Finding a target band gap for Li2NbBiO6 (R-3) by varying the biaxial strain in the (0001) plane

We want to find the biaxial strain in the (0001) plane at which Li2NbBiO6 (R-3) has a band gap of 1.29 eV, allowing 0.01 eV either way. Each run is a calculation with PBEsol in GPAW. Before these calculations, the crystal structures had been relaxed with a different method, PBE. Runs are available at 0, +0.75, +1.5 and +2.25 % and at no other settings.

Our starting point is +0.75 %, which gives 1.26 eV. This falls short of the target. To find out which way to move, we make a second run at +1.5 %, which gives 1.24 eV.

A straight line through the last two runs reaches the target at about -0.38 %. The nearest available setting is 0 %, which gives 1.29 eV. That result is close enough to 1.29 eV, and we can stop.

Below is the full list of runs from the steps above, kept in the order in which they were made.

| strain (%) | band gap (eV) |
|---|---|
| 0.75 | 1.26 |
| 1.5 | 1.24 |
| 0 | 1.29 |